Goal: find the share of Cd replaced by Zn at which the lattice parameter a of CdCuAg (Imma) is 4.854 Å, give or take 0.008 Å. The calculations are done with PBEsol in GPAW. Only a fixed set of settings is available for runs, namely 0, 25, 50, 75 and 100 %.

Starting at 100 %, we get 4.826 Å. With the first run at one end of the range and its value too low, the remaining choices all lie on one side. Running 50 % gives 4.880 Å. The last two runs, joined by a straight line, point to about 74 %. So we take 75 %, the closest available setting, which gives 4.855 Å. This is close enough to the target of 4.854 Å, which ends the search after three runs.